### Selection of a crystal with a given electron affinity from films that contain iodine

An electron affinity of 6.46 eV, to within 0.10 eV, is sought among 13 films that contain iodine. One candidate at a time is calculated with r2SCAN in VASP 6.6.1. The calculations were performed on structures previously relaxed at the PBEsol level. The band gap of each candidate is known from earlier calculations and is listed in the following table.

| candidate | crystal structure | film | band gap (eV) |
|---|---|---|---|
| Cs2TeI6(111) | Fm-3m | 20.1 Å | 1.571 |
| AgAsPI(110) | Pmm2 | 5.5 Å | 0.546 |
| Cs2SnI6(111) | Fm-3m | 6.7 Å | 0.884 |
| CaICl(111) | – | 8 Å, I at the surface | 4.766 |
| BaIF(100) | P4/nmm | 4.6 Å | 4.764 |
| AgIO4(100) | I-42m | 13.0 Å | 0.385 |
| CsI(001) | rock salt | 15.3 Å | 4.599 |
| In2IBr(010) | Amm2 | 11.6 Å | 1.502 |
| AgBiPI(11-20) | R3m | 8.1 Å | 0.864 |
| CuI(110) | zinc blende | 18.9 Å | 1.931 |
| Ca2IN(11-20) | R-3m | 7.5 Å | 1.695 |
| CsPbI3(010) | Pnma | 7.1 Å | 2.841 |
| Cd2PI(11-20) | R3m | 8.7 Å | 1.777 |

Among films that contain iodine, those with a larger band gap have mostly been found to have a smaller electron affinity. The choice is guided accordingly.

For CsI(001), the first candidate, an electron affinity of 1.10 eV is calculated. Too low a value calls for a smaller band gap, and AgIO4(100), with 0.385 eV, is calculated next, yielding 6.47 eV. The search is ended here, since this crystal is the one sought. It was found after two runs.